Objective: a uniaxial stress of 1.7 GPa ± 0.2 GPa for Mg2SiSnN4 (I-4), reached by adjusting the strain along [001] under uniaxial stress. Method: PBEsol, run in VASP. Calculations are restricted to the settings -2, -1, +1 and +2 %.

The first run, at -2 %, gives -1.5 GPa. Status: the value is too low. It is known that more stretching needs more tensile stress. Setting +1 % lies on the side this indicates, and its result is 0.9 GPa. The last two runs, joined by a straight line, point to roughly +2.0 %. Run at +2 %: 1.8 GPa. That meets the target of 1.7 GPa within the set tolerance, so no further runs are needed.